The question here is which biaxial strain in the (0001) plane gives AlBPN (P3m1) a density of 3.00 g/cm³, within 0.01 g/cm³. I calculated it with PET-OMat-S in UPET. The only settings available for runs are -3, -2, -1 and 0 %.

Starting at 0 %, I get 2.95 g/cm³.

The result so far is too low. Since stretching a crystal usually lowers its density, I moved to -1 %, which gives 3.00 g/cm³. This meets the target of 3.00 g/cm³ within the tolerance, and I stopped after two runs.